## Matching a required net spin moment per atom within crystals of four elements

The search covers 12 crystals of four elements. Net spin moment per atom is calculated successively with optB88-vdW in SIESTA 5.4.2 until a value within 0.02 μB of 0.20 μB is found. Input structures: relaxed with PBE.

The table lists the density of states near the Fermi level of every candidate, taken from earlier calculations.

```
candidate	structure	DOS within 0.2 eV of the Fermi level (states/eV per atom)
Sc2CoRuO6	C2/m	0.42
KTi2FeO6	P4/mmm	0.18
CdCoC2S6	R-3	0.42
VBiSe2O2	Cmmm	0.55
Sc2CoMoO6	C2/m	0.60
LiScFe2O4	P4/mmm	0.46
Hf4Cr2CN	P-3m1	0.62
La2FeCoO6	P4/mmm	0.57
SrMgVO4	I4mm	0.33
Co2Ni2PdPt3	Pmm2	1.46
Sr2NbRuO6	I4/m	0.36
Ti4Cr2CN	P-3m1	0.63
```

The choice of the next candidate follows a trend seen in earlier results for crystals of four elements: a higher density of states near the Fermi level mostly comes with a larger net spin moment per atom. For CdCoC2S6, the first candidate, the calculation gives 0.09 μB. The value is too low. VBiSe2O2, whose density of states near the Fermi level is higher at 0.55 states/eV per atom, is calculated next and gives 0.12 μB. Below target. A candidate with a higher density of states near the Fermi level is taken: Hf4Cr2CN, density of states near the Fermi level = 0.62 states/eV per atom, giving 0.58 μB. Too high. Next candidate with a lower density of states near the Fermi level: La2FeCoO6 (0.57 states/eV per atom), result 0.45 μB. The search ended without a match. Based on the results so far and the rule that guided the search, the wanted crystal should have a density of states near the Fermi level between 0.55 states/eV per atom and 0.57 states/eV per atom. None of the untried candidates lies in that range. The closest result was that of VBiSe2O2, at 0.12 μB.